Among 16 crystals of space group Cm that contain sulfur, a crystal with a maximum zone-centre phonon frequency without LO shift within 7 cm⁻¹ of 177 cm⁻¹ is sought. Each candidate is calculated in turn with PET-OMat-S, using UPET. Each candidate's mean atomic mass is known beforehand and is given here.

```
candidate	mean atomic mass (u)
MgZnCd2S4	55.3
Al4TeSe2S	53.2
Ga4TeSe2S	74.6
Sn7Te3Se3S	105.9
GaInS3	56.1
In4TeSe2S	97.1
Cd3Hg3SeS5	98.2
Mg2ZnHgS4	55.4
Ge2As2Te3S2	82.4
Cd3Cu3SeS5	63.9
BeCdSeS	58.1
Mn2TeS	67.4
AlGaW2S8	60.1
SrSiGe2S5	46.8
In4Te2SeS	103.2
Ti2Pt2SeS7	65.8
```

For crystals of space group Cm that contain sulfur, earlier results indicate that the maximum zone-centre phonon frequency without LO shift is mostly lower where the mean atomic mass is higher. The choice of candidates follows this.

1. We start with Ga4TeSe2S, which gives 326 cm⁻¹.
2. This lies above the target. With its higher mean atomic mass of 105.9 u, Sn7Te3Se3S is calculated next and gives 177 cm⁻¹.

The crystal matches the target value 177 cm⁻¹ within the tolerance, which ends the search.